Finding the biaxial strain in the (0001) plane that gives Hf2Ti2NbN5 (R3m) a chosen mean nearest-neighbour distance

We want the biaxial strain in the (0001) plane that brings the mean nearest-neighbour distance of Hf2Ti2NbN5 (R3m) to 2.189 Å, to within 0.001 Å. Calculations with PET-OMat-S in UPET are used to find it. In this workflow the setting can take the values -0.5, 0, +0.5 and +1 % and nothing in between.

Our first setting is +0.5 %. The result is 2.193 Å.
So far the result is too high, and stretching a crystal usually moves its atoms apart. The search therefore moves to 0 %, on the side that corrects this, and obtains 2.189 Å.
That is close enough to 2.189 Å to fall within the tolerance, and the search stops after two runs.